At which strain along [001] under uniaxial stress does Al3In3Sb4As2 (Cm) have a volume per atom of 30.76 Å³, to within 0.01 Å³? We address this with SevenNet-0 calculations in SevenNet 0.13.0. Runs were possible only at the settings 0, +0.75, +1.5 and +2.25 %.

We begin at 0 %. The result is 30.58 Å³.

The result so far is too low. It is known that stretching a crystal usually gives it more volume. The next run therefore uses +0.75 %. It gives 30.64 Å³.

A linear estimate from the last two points puts the target near +2.25 %. We run at +2.25 %, the closest setting available. The result is 30.76 Å³.

The tolerance is met, and the search stops after three runs.

The following table repeats each run from the text above in sequence.

```
strain (%)  volume per atom (Å³)
0                          30.58
0.75                       30.64
2.25                       30.76
```